This search looked for the biaxial strain in the (001) plane that gave MnIr3 (P6_3/mmc) a density of 20.2 g/cm³, within 0.1 g/cm³. The density was calculated with PBEsol, using VASP 6.6.1. The only settings at which runs could be carried out were -2, -1, 0, +1 and +2 %.

The first setting tried was 0 %, and the result was 19.6 g/cm³.

At this point the value was too low. From physics, stretching a crystal usually lowers its density. Following this, -1 % was run next and gave 19.9 g/cm³.

The last two runs, joined by a straight line, pointed to about -2.0 %. Since the nearest available setting was -2 %, the run was made there. It gave 20.2 g/cm³.

The run at -2 % gave 20.2 g/cm³, which met the target of 20.2 g/cm³. In total, three runs were needed.